# Volume per atom of CuPt (P3m1) as a function of biaxial strain in the (0001) plane

We determine, with r2SCAN calculations in VASP, the biaxial strain in the (0001) plane that brings the volume per atom of CuPt (P3m1) to 13.759 Å³ within 0.020 Å³. The available settings are limited to 0, +0.75, +1.5 and +2.25 %.

The search begins at 0 %, with a result of 13.658 Å³. The value so far is too low. Since stretching a crystal usually gives it more volume, the next setting is +0.75 %, which gives 13.770 Å³. This meets the target of 13.759 Å³ within the tolerance, and no further runs are needed. Exactly 13.759 Å³ would require about +0.676 %, as interpolation between the runs shows.